# Search over pressure for a chosen volume per atom of Ga2S3 (Cc)

The task is to find the pressure at which the volume per atom of Ga2S3 (Cc) reaches 20.319 Å³, within 0.100 Å³. Each run is a PBEsol calculation in the unnamed code. The workflow accepts 0, 2, 4 and 8 GPa as settings and no others.

The initial run is made at 0 GPa and gives 21.338 Å³.

The result is too high, and because pressure lowers the volume per atom, the search moves to 2 GPa. This run gives 20.282 Å³.

This is within the tolerance of the target, and the search ends after two runs.